For AlN (wurtzite), the question is which pressure brings the band gap to 4.19 eV, within 0.01 eV. Runs with PBE in Quantum ESPRESSO settle it. For this question the available settings are 0, 1.5, 3, 4.5 and 6 GPa, and the answer must be drawn from among them.

A first calculation at 0 GPa yields 4.01 eV. Because the opening run used a setting at the end of the range and fell short, every remaining candidate lies on a single side of it. We take 1.5 GPa next and obtain 4.07 eV.

A linear estimate from the last two runs places the target near 4.5 GPa. We take the nearest available setting, 4.5 GPa, and obtain 4.19 eV. With this result inside the tolerance, the search is complete. It took three runs.

Taken together, the runs just described form the sequence shown in the table below.

\begin{tabular}{lr}
\hline
pressure (GPa) & band gap (eV) \\
\hline
0 & 4.01 \\
1.5 & 4.07 \\
4.5 & 4.19 \\
\hline
\end{tabular}